## Finding the biaxial strain in the (0001) plane that gives Nb2W2Te3Se5 (P3m1) the wanted mean nearest-neighbour distance

For Nb2W2Te3Se5 (P3m1), we search for the biaxial strain in the (0001) plane that gives a mean nearest-neighbour distance of 2.6299 Å within 0.0005 Å, calculating each setting with rev-vdW-DF2 in VASP. Keep in mind that calculations are available only at -0.5, 0, +0.5 and +1 %, so the answer has to be one of these settings.

The calculation at +1 % comes out at 2.6334 Å.

So far the result is too high. Recall that stretching a crystal usually moves its atoms apart. Following that, we try +0.5 % next and obtain 2.6298 Å.

That is close enough to the target of 2.6299 Å, and the search ends after two runs.

Interpolated between the runs we made, the setting for exactly 2.6299 Å is about +0.514 %.